The task was to identify, among 10 crystals that contain titanium, a crystal with a density of states near the Fermi level of 0.32 states/eV per atom ± 0.02 states/eV per atom. I calculated candidates one by one using RPBE in VASP. I start from the volume per atom of the candidates, which earlier calculations have already determined. The values are listed below.

| candidate | structure | volume per atom (Å³) |
|---|---|---|
| ZrHf2TiN4 | I-4m2 | 11.6 |
| TiWN | P3m1 | 12.5 |
| TiMoGe | R3m | 17.1 |
| TiSi | Cmmm | 14.9 |
| Hf2TiNbN4 | I-4m2 | 11.3 |
| Ti2CoPt | P4/mmm | 14.9 |
| Ti2CdN2 | P4mm | 17.2 |
| TiMoN | R3m | 12.5 |
| Ti2NbAl5 | P4/mmm | 16.5 |
| ScTiN2 | Pmmn | 10.7 |

Earlier results for crystals that contain titanium show that those with a larger volume per atom mostly have a higher density of states near the Fermi level. I use this to guide the choice.

1. My first calculation was for ZrHf2TiN4. It gave 0.37 states/eV per atom.
2. Since the value exceeds the target, I took Hf2TiNbN4, whose volume per atom is smaller at 11.3 Å³. The result was 0.45 states/eV per atom.
3. The result for Hf2TiNbN4 moved away from the target, against the rule of thumb, so volume per atom alone does not settle the matter. I continued the search. To bring the value down, I picked ScTiN2, with a smaller volume per atom (10.7 Å³), and got 0.33 states/eV per atom.

This crystal is the one I was looking for.